**Finding the share of N replaced by C that gives Nb4N3 (I4/mmm) a chosen lattice parameter c**

The goal is the share of N replaced by C at which Nb4N3 (I4/mmm) has a lattice parameter c of 8.7089 Å, to within 0.0100 Å. Each run uses PET-OMAD-S in UPET 0.3.1. Runs are possible only at 0, 16.7, 50, 83.3 and 100 %.

Start at 0 %. This gives 8.5910 Å. The value from the first run is too low. That run used an extreme setting, so every remaining setting lies on one side. We try 16.7 % next and get 8.6201 Å. A straight line through the last two results points to 68 %. The nearest setting we can use is 83.3 %. It gives 8.8031 Å. A straight line through the last two runs reaches the target near 49 %. The nearest available setting is 50 %, which gives 8.7043 Å. That is within the tolerance, so no further run is needed. Total: four runs.